I wanted to find the strain along [010] under uniaxial stress at which FeCoB (Cm) had a uniaxial stress of 2.36 GPa, to within 0.50 GPa, and ran PBEsol calculations in VASP 6.6.1 to find it. Only the settings -1.6, -0.8, +0.8 and +1.6 % were available for runs, so I could not check anything in between.

Starting at -1.6 %, I got -4.96 GPa. The result so far was too low, and more stretching needs more tensile stress. That pointed to -0.8 % as the next setting, which gave -2.42 GPa. From a linear estimate based on the last two runs, the target lay at about +0.71 %. I used +0.8 %, the nearest setting available, and got 2.29 GPa. The result was within the tolerance, which ended the search after three runs.